At which biaxial strain in its plane does the band gap of ZrBrN (single layer) reach 1.913 eV, within 0.020 eV? Calculations with LDA in VASP 6.6.1 answer this. The possible settings are -2, -1, 0, +1 and +2 %, and no others.

At 0 %, the starting value is 1.761 eV. The value is too low. With only one point, the direction is unclear, so we try −2 %, which gives 1.966 eV. As the target falls between the results for −2 % and 0 %, the run at −1 % is next, with 1.862 eV. The target of 1.913 eV falls between the results for −2 % and −1 %, two adjacent settings, and neither result is within tolerance. So no setting fits. The closest is −1 % (1.862 eV), and a straight line between the two meets the target at roughly −1.5 %.